# Crystals that contain calcium: screening by transverse speed of sound

This entry searches 11 crystals that contain calcium for a transverse speed of sound of 2.648 km/s within 0.090 km/s. Each candidate is calculated in turn with PBE in GPAW.

Each candidate with its known mean atomic mass:

| candidate | mean atomic mass (u) |
|---|---|
| CaMgSi (half-Heusler) | 30.8 |
| K2Ca2SbAs (P4mm) | 59.2 |
| Ca4CSI2 (C2/m) | 57.3 |
| CaGa2Se4 (I-4) | 70.8 |
| CaS (rock salt) | 36.1 |
| CaCd (CsCl type) | 76.2 |
| CaY2Se4 (spinel) | 76.3 |
| Ca4TeCI2 (C2/m) | 69.2 |
| CaLu2S4 (spinel) | 74.0 |
| CaIr2 (cubic Laves) | 141.5 |
| CaAl2 (cubic Laves) | 31.3 |

Within crystals that contain calcium, earlier data link a higher mean atomic mass with a lower transverse speed of sound in most cases. This guides the choice, and the rule is not applied beyond crystals that contain calcium. A first calculation for CaY2Se4 yields 1.652 km/s. This is too low, so a crystal with a lower mean atomic mass is next: Ca4CSI2, with 57.3 u. It gives 2.610 km/s. Ca4CSI2 meets the target with 2.610 km/s, after two runs.